Which of 11 crystals that contain aluminium has an elastic constant C12 of 70 GPa, within 4 GPa? We calculate the elastic constant C12 one candidate at a time with PBEsol in VASP. We already have the volume per atom of every candidate from earlier calculations. The table shows them.

```
candidate   structure  volume per atom (Å³)
Sc3AlN          Pm-3m                 16.75
NbAlPtRu         P4mm                 14.68
Sc2AlCo        P4/mmm                 16.87
Al2GaAs2N       I-4m2                 17.62
GaAlAs2        P4/mmm                 18.41
BaAlS2F        P4/mmm                 18.72
YAlN2            R-3m                 11.28
Al3Cu           P-3m1                 14.76
Lu2ScAlO6          R3                 11.48
AlGa3InP5         R3m                 21.17
AlGa3Ag4O8       R-3m                 11.69
```

Earlier results for crystals that contain aluminium show that a larger volume per atom mostly goes with a lower elastic constant C12. This guides the choice. First candidate: NbAlPtRu, with 147 GPa. This is too high, so we pick a crystal with a larger volume per atom: AlGa3InP5, at 21.17 Å³. It gives 49 GPa. The linear estimate is a volume per atom of about 19.78 Å³. The closest remaining candidate is BaAlS2F, at 18.72 Å³, which gives 49 GPa. That falls short. A smaller volume per atom should help, so we take Sc3AlN with 16.75 Å³. It yields 53 GPa. Since the result is too low, the next candidate has a smaller volume per atom: Al3Cu, at 14.76 Å³, giving 69 GPa. The result meets the target of 70 GPa, so this is our crystal.